Finding the strain along [0001] under uniaxial stress that gives ZnHgSeS (R3m) a target mean nearest-neighbour distance

We want the strain along [0001] under uniaxial stress at which ZnHgSeS (R3m) has a mean nearest-neighbour distance of 2.4567 Å, give or take 0.0005 Å. The runs below use CHGNet 0.3.0 in the chgnet package. The settings available are -1, 0, +1 and +2 %. No other values can be run.

The run at +1 % is the starting point, and it yields 2.4651 Å.
At this point the result is too high. The physics helps here: stretching a crystal usually moves its atoms apart. So -1 % is the sensible next step, and it returns 2.4570 Å.
That meets the target within the tolerance, and the search ends here.